The density of NbN (WC type) as a function of pressure

Using LDA in Quantum ESPRESSO, we search for the pressure that gives NbN (WC type) a density of 8.581 g/cm³, within 0.010 g/cm³. Calculations were possible only at 0, 2.5, 5 and 10 GPa.

We start at 0 GPa, which gives 8.471 g/cm³. The value so far is too low. Since pressure raises the density, the next setting should lie on the side that corrects this, so we try 5 GPa, which gives 8.588 g/cm³. The result is within the tolerance, so the search is complete after two runs in total. Interpolation between the runs puts the point of exactly 8.581 g/cm³ at about 4.70 GPa.